Sought: the share of Co replaced by Rh that gives Al2CoRu (P4/mmm) a lattice parameter a of 4.25 Å ± 0.01 Å. Method: PET-OMat-S. Program: UPET. Calculations are available only at 0, 33.3, 66.7 and 100 %.

Starting at 66.7 %, the value obtained is 4.22 Å. Too low, and with a single point the direction is undetermined. A second run at 100 % yields 4.25 Å. This satisfies the tolerance for the target value 4.25 Å, and the search ends after two runs.